Screening crystals of space group R3m for a target density

To find a crystal among 14 crystals of space group R3m whose density equals 4.8 g/cm³ within 0.1 g/cm³, we calculated the density candidate by candidate using PBE+D3(BJ) in VASP 6.6.1. For all candidates, the mean atomic mass is available in advance and is summarized below.

| candidate | mean atomic mass (u) |
|---|---|
| KYI2F2 | 69.97 |
| Hg2BiBr | 172.52 |
| Sc2HgTe2Se2 | 100.52 |
| LaNbN2Cl2 | 55.12 |
| CaMg2HgO4 | 44.16 |
| SnPbBiP | 141.47 |
| Mg2PCl | 28.76 |
| InTe | 121.21 |
| Bi4Te3S3 | 131.49 |
| SbAsTeSe2 | 96.44 |
| Zn2AsBr | 71.40 |
| AlAgSeO | 57.46 |
| SiPbAsP | 85.30 |
| NbSbI | 113.86 |

Earlier results for crystals of space group R3m show that those with a higher mean atomic mass mostly also have a higher density, and this trend guided the choice among the candidates. For the first candidate, InTe, we obtain a density of 5.7 g/cm³. As the value lies above the target, the search continued with SbAsTeSe2, which has a lower mean atomic mass of 96.44 u and gives 6.2 g/cm³. The result for SbAsTeSe2 did not follow the expected trend and moved away from the target, a reminder that the mean atomic mass is not all that matters. The search went on from there. As the value lies above the target, the search continued with AlAgSeO, which has a lower mean atomic mass of 57.46 u and gives 5.7 g/cm³. The value exceeds the target, and we therefore selected Mg2PCl, whose mean atomic mass of 28.76 u is lower. Its calculation gives 2.0 g/cm³. A straight line through the last two results puts the target at a mean atomic mass of about 50.48 u. Of those left, LaNbN2Cl2 comes nearest (55.12 u), and it gives 4.9 g/cm³. Its value matches the target of 4.8 g/cm³ within the tolerance, so this is the crystal that was sought.